A search among films that contain indium for a given electron affinity

To find a crystal among 16 films that contain indium whose electron affinity equals 3.642 eV within 0.070 eV, we calculated the electron affinity candidate by candidate using r2SCAN in GPAW. The crystal structures used in these calculations had been relaxed beforehand with PBEsol. Values of the band gap for all candidates are available from earlier calculations and are listed below.

\begin{tabular}{lrrr}
\hline
candidate & crystal structure & film & band gap (eV) \\
\hline
In2O3(0001) & R-3c & 9.7 Å & 1.943 \\
GaIn2P3(100) & I-4m2 & 4.0 Å & 1.815 \\
Li2In2TeS3(11-20) & – & 8 Å, Te at the surface & 2.293 \\
InAuCl2(001) & – & 9 Å, Au at the surface & 3.015 \\
GaIn4P5(100) & Imm2 & 8.2 Å & 1.555 \\
InAs(110) & zinc blende & 10.7 Å & 0.985 \\
Al2In3As5(100) & Imm2 & 4.2 Å & 1.925 \\
Al8In2O15(0001) & – & 11 Å, In at the surface & 2.536 \\
In2SbP(11-20) & R3m & 8.8 Å & 1.241 \\
InCuSe2(110) & I-42d & 4.1 Å & 1.524 \\
Al5InAs6(010) & Cm & 6.1 Å & 0.543 \\
InI(010) & – & 12 Å, In at the surface & 1.543 \\
GaInAsN(11-20) & P3m1 & 7.5 Å & 0.877 \\
Ga4InAs5(100) & I-4 & 4.6 Å & 0.695 \\
Ga2InAs2P(11-20) & P3m1 & 8.1 Å & 1.409 \\
AlGaInP3(11-20) & P3m1 & 4.0 Å & 2.276 \\
\hline
\end{tabular}

Since earlier results for films that contain indium show that a smaller electron affinity is mostly found where the band gap is larger, the search was directed accordingly.

The first candidate, GaIn2P3(100), gives an electron affinity of 3.732 eV. This is above the target, so we turned to a crystal with a larger band gap, namely Al2In3As5(100) (1.925 eV), which gives 3.638 eV. With agreement within the tolerance, this crystal is the one sought, found after two runs.